# Screening of crystals that contain oxygen for a specified minimum direct gap

Which of 10 crystals that contain oxygen comes to a minimum direct gap of 1.702 eV, within 0.100 eV, was determined through successive BLYP calculations in Quantum ESPRESSO 7.5, one candidate per run. The atomic positions and cell shapes had been optimized beforehand with PBE.

The mean atomic mass of each candidate is already known and is listed in the following table.

| candidate | structure | mean atomic mass (u) |
|---|---|---|
| SiO2 | R32 | 20 |
| ZrTiPb2O6 | P4mm | 65 |
| CaBi2O4 | spinel | 75 |
| Cd2GeSnO6 | R3 | 51 |
| Y2ScInO6 | R3 | 43 |
| BiVO4 | I4_1/amd | 54 |
| RbSrLaTeO6 | F-43m | 54 |
| ScAlO3 | R3c | 24 |
| Ga2O3 | C2/m | 37 |
| YBi2ClO4 | P4/mmm | 76 |

For crystals that contain oxygen, earlier calculations indicate that the minimum direct gap is mostly smaller where the mean atomic mass is higher. The search made use of this.

The first candidate is CaBi2O4, whose minimum direct gap comes out as 1.922 eV.

As the value is above the target, YBi2ClO4 is chosen next for its higher mean atomic mass of 76 u, and it gives 1.728 eV.

This crystal is therefore the one that was sought, and the search ended there.